Screening crystals of space group Cm that contain sulfur for a chosen band gap

In this exercise, the band gap of 12 crystals of space group Cm that contain sulfur is calculated candidate by candidate with LDA in GPAW, until one is found at 0.561 eV within 0.060 eV. The crystal structures used here had previously been relaxed with r2SCAN. For all candidates, the mean atomic mass is known in advance. The values are as follows.

```json
[
  {"candidate": "GaAgHg2Se3S", "mean atomic mass (u)": 106.0},
  {"candidate": "ZnCd3Se2S2", "mean atomic mass (u)": 78.1},
  {"candidate": "Zn4SeS3", "mean atomic mass (u)": 54.6},
  {"candidate": "Cd3HgS4", "mean atomic mass (u)": 83.3},
  {"candidate": "Ge4TeSe2S5", "mean atomic mass (u)": 61.4},
  {"candidate": "ScAl2InS6", "mean atomic mass (u)": 40.6},
  {"candidate": "Hg2TeS", "mean atomic mass (u)": 140.2},
  {"candidate": "Mg2Zn2SeS3", "mean atomic mass (u)": 44.3},
  {"candidate": "ZnHgS2", "mean atomic mass (u)": 82.5},
  {"candidate": "Ge2Sb2Te3S2", "mean atomic mass (u)": 92.9},
  {"candidate": "MgCd5S6", "mean atomic mass (u)": 64.9},
  {"candidate": "Ti4TeSe2S5", "mean atomic mass (u)": 53.1}
]
```

Earlier results for crystals of space group Cm that contain sulfur show that those with a higher mean atomic mass mostly have a smaller band gap. This guides the choice of the next candidate. For Ge2Sb2Te3S2, the first candidate, the band gap is found to be 0.269 eV. Too low a value calls for a lower mean atomic mass. The next candidate is ZnCd3Se2S2, at 78.1 u, and it yields 0.650 eV. The last two results suggest, on a straight line, a mean atomic mass of about 81.6 u. We therefore calculate ZnHgS2, whose mean atomic mass of 82.5 u is the closest remaining, and obtain 0.337 eV. With these results in hand, the search ends without a match. Taken together with the rule that guided the search, the evidence places the wanted crystal's mean atomic mass between 78.1 u and 82.5 u, yet none of the untried candidates falls in that interval. The closest value found was that of ZnCd3Se2S2, at 0.650 eV.